**Search for the biaxial strain in the (0001) plane that sets the volume per atom of GaInTeSe (R3m)**

At what biaxial strain in the (0001) plane does the volume per atom of GaInTeSe (R3m) reach 28.17 Å³, within 0.06 Å³? Calculations with SevenNet-0+D3(BJ) in SevenNet are used to answer this. The available settings are limited to -3, -2, -1 and 0 %.

We start at 0 %, which gives 29.32 Å³. The value so far is too high. Since stretching a crystal usually gives it more volume, the next setting is -1 %, which gives 28.94 Å³. The last two runs, joined by a straight line, point to about -3.0 %. At -3 %, the nearest available setting, the result is 28.20 Å³. This meets the target of 28.17 Å³ within the tolerance, and no further runs are needed.